Question: which strain along [110] under uniaxial stress brings the volume per atom of AlCuSe2 (I-42d) to 22.00 Å³, within 0.01 Å³? Method: HSE06 in the unnamed code. Runs are available only at 0, +0.75, +1.5 and +2.25 %.

The first calculation is done at 0 %. It gives 21.93 Å³. The value so far is too low. It is known that stretching a crystal usually gives it more volume. The next setting is therefore +1.5 %. It gives 22.07 Å³. A straight line through the last two runs reaches the target at about +0.75 %. The nearest available setting is +0.75 %. It gives 22.00 Å³. The search ends here, after three runs. The result is within the tolerance.